We look among 10 crystals that contain strontium for a mean nearest-neighbour distance of 1.8780 Å within 0.0400 Å, calculating one candidate after another with WC in ABINIT.

The table gives the known mean atomic mass for every candidate.

```
candidate          structure  mean atomic mass (u)
BaSrHf2O6             P4/mmm                    68
KSrCO3F                P-6m2                    29
SrZrO3      cubic perovskite                    45
SrHfSb2Se2              P4mm                   111
BaSrZr2O6             P4/mmm                    50
SrHfSb2Te2              P4mm                   127
SrB6                   Pm-3m                    22
SrF2                fluorite                    42
SrTiO3      cubic perovskite                    37
BaSrZrTiO6             F-43m                    46
```

For crystals that contain strontium, earlier results link a higher mean atomic mass mostly to a larger mean nearest-neighbour distance. The next candidate is picked accordingly.

First: SrTiO3, giving 2.1082 Å. Above the target, so a lower mean atomic mass is needed: SrB6, at 22 u, gives 1.8909 Å. So this crystal is the one sought.